This search looked for a crystal among 13 films with (001) faces whose ionisation energy came to 5.701 eV within 0.200 eV, calculating each candidate in turn with r2SCAN in the unnamed plane-wave code. Earlier calculations had already given the band gap of every candidate. These values were as follows.

```
candidate        crystal structure                     film  band gap (eV)
YSc2N3(001)                   Cmcm                    7.0 Å           0.76
Mg4VO5(001)                   I4/m                    4.2 Å           0.28
RbCl(001)                rock salt                    6.7 Å           5.49
NaMgF3(001)                   Pnma                    5.4 Å           6.54
LiCu4As3S4(001)                  –  11 Å, Li at the surface           0.23
LaAs2(001)                  P2_1/c                   20.3 Å           0.36
In2WO6(001)               P4_2/mnm                    9.6 Å           2.05
WPbO4(001)                  I4_1/a                    9.0 Å           3.56
MgTe(001)                rock salt                   11.9 Å           1.29
Sr10H2N5F3(001)                  –   13 Å, H at the surface           1.47
CdO(001)                  P4_2/mnm                    7.2 Å           0.89
MgH2(001)                   rutile                   18.0 Å           4.05
CdSb(001)                     Pbca                    8.7 Å           0.98
```

Earlier results for films with (001) faces had shown that those with a larger band gap mostly had a higher ionisation energy. This guided the choice of candidates.

Calculation began with Sr10H2N5F3(001), whose ionisation energy came out at 2.574 eV.

This was too low, so a crystal with a larger band gap came next: RbCl(001), with 5.49 eV. It gave 6.287 eV.

The result exceeded the target, and MgH2(001), whose band gap was 4.05 eV, was chosen for its smaller band gap. It gave 5.690 eV.

This crystal met the tolerance, and the search stopped after three runs.